Runs with G0W0@PBE in ABINIT 10.8.3 are used to pin down the strain along [111] under uniaxial stress at which the minimum direct gap of AlAs (zinc blende) equals 2.640 eV, to within 0.010 eV. The crystal structures had been relaxed beforehand with PBEsol. Worth bearing in mind that runs are limited to 0, +0.75, +1.5 and +2.25 %.

At 0 % the calculation returns 2.714 eV. Value too high on the first run, at the limit of the range. With only one side left to try, +1.5 % is the obvious next step. It returns 2.570 eV. Drawing a straight line through the last two points puts the target near +0.77 %. We run the nearest available setting, +0.75 %, and get 2.647 eV. Inside the tolerance, so no further runs are needed. Three runs in all.

The runs above are tabulated here in the sequence they were done.

| strain (%) | minimum direct gap (eV) |
|---|---|
| 0 | 2.714 |
| 1.5 | 2.570 |
| 0.75 | 2.647 |